The question is at which share of S replaced by Se the band gap of CdS (zinc blende) reaches 0.498 eV, within 0.030 eV. Calculations with WC in Quantum ESPRESSO 7.5 are used to answer it. Before these calculations, all structures had been relaxed with PBEsol. Runs can be carried out at 0, 25, 50, 75 and 100 %, and at no other setting.

At 100 %, the first calculation gives 0.410 eV.

The opening run, at an outermost setting, returned a value below the target. All remaining candidates lie on one side of it. The search continues with 75 %, which gives 0.512 eV. This result is within the tolerance. No further run is needed.